Which of 12 crystals with the zinc-blende structure has a volume per atom of 35.1 Å³, within 0.6 Å³? Runs with BLYP+D4 in VASP test one candidate at a time.

The mean atomic mass is already known for each candidate:

```json
[
  {"candidate": "HgS", "mean atomic mass (u)": 116.3},
  {"candidate": "NdTe", "mean atomic mass (u)": 135.9},
  {"candidate": "CdTe", "mean atomic mass (u)": 120.0},
  {"candidate": "CaSe", "mean atomic mass (u)": 59.5},
  {"candidate": "BP", "mean atomic mass (u)": 20.9},
  {"candidate": "ZnSe", "mean atomic mass (u)": 72.2},
  {"candidate": "CdS", "mean atomic mass (u)": 72.2},
  {"candidate": "HgTe", "mean atomic mass (u)": 164.1},
  {"candidate": "InAs", "mean atomic mass (u)": 94.9},
  {"candidate": "GaP", "mean atomic mass (u)": 50.3},
  {"candidate": "BeTe", "mean atomic mass (u)": 68.3},
  {"candidate": "HgSe", "mean atomic mass (u)": 139.8}
]
```

Guide for the search: in earlier results for crystals with the zinc-blende structure, the volume per atom is mostly larger where the mean atomic mass is higher. The search starts with BeTe. Result: 22.1 Å³. Too low. So the next candidate has a higher mean atomic mass. This is CdTe, at 120.0 u. Result: 35.4 Å³. The result is within the tolerance. This crystal is the answer. The search took two runs.